For 11 nickel-doped crystals, the aim is to find one with a maximum gap near the Fermi level of 0.61 eV (tolerance 0.10 eV). The maximum gap near the Fermi level was obtained one candidate at a time, using HSE06 in the unnamed code.

Earlier calculations provide distance to the site's neighbours for all candidates, as summarised below.

```
candidate  crystal structure                      defect  mean distance to neighbours (Å)
Cu2ZnSnS4                I-4  Ni-doped, cell of 32 atoms                           2.2951
PbS                rock salt  Ni-doped, cell of 32 atoms                           2.9445
CuInS2                 I-42d  Ni-doped, cell of 40 atoms                           2.2640
La3Au3Bi4              I-43d  Ni-doped, cell of 40 atoms                           2.9133
PbTe               rock salt  Ni-doped, cell of 32 atoms                           3.0507
GaN              zinc blende  Ni-doped, cell of 32 atoms                           1.9371
AlN                 wurtzite  Ni-doped, cell of 72 atoms                           1.9317
PbSe               rock salt  Ni-doped, cell of 32 atoms                           3.0379
Cu3AsS4               Pmn2_1  Ni-doped, cell of 32 atoms                           2.2166
Li2O                    Pnma  Ni-doped, cell of 48 atoms                           2.1694
SiN2                    Pa-3  Ni-doped, cell of 48 atoms                           1.9117
```

For nickel-doped crystals, earlier results show that a larger distance to the site's neighbours mostly goes with a smaller maximum gap near the Fermi level. This was used to guide the choice.

The first candidate is Ni-doped AlN, for which a maximum gap near the Fermi level of 2.83 eV is obtained. As the result is above the target, Ni-doped La3Au3Bi4 was chosen next for its larger distance to the site's neighbours (2.9133 Å). This gives 0.61 eV. This is therefore the crystal that was being looked for, with the target of 0.61 eV met within tolerance.